## Setting the strain normal to the plane of Ru2TeC (Pmn2_1) through the biaxial strain in the (001) plane

The question is at which biaxial strain in the (001) plane the strain normal to the plane of Ru2TeC (Pmn2_1) reaches 1.3 %, within 0.2 %. I answer it with PET-OMAD-S calculations in UPET. Keep in mind that the setup allows -1.6, -0.8, +0.8 and +1.6 % and nothing else.

The first result, at +1.6 %, is −2.1 %. So far the value comes out too low. I choose +0.8 % next because a crystal that is stretched in a plane usually gets thinner across it, and it gives −1.1 %. From the last two runs, a linear estimate gives about −1.12 %. The nearest available setting is −0.8 %, and there I get 1.2 %. It falls within the tolerance, which ends the search after three runs.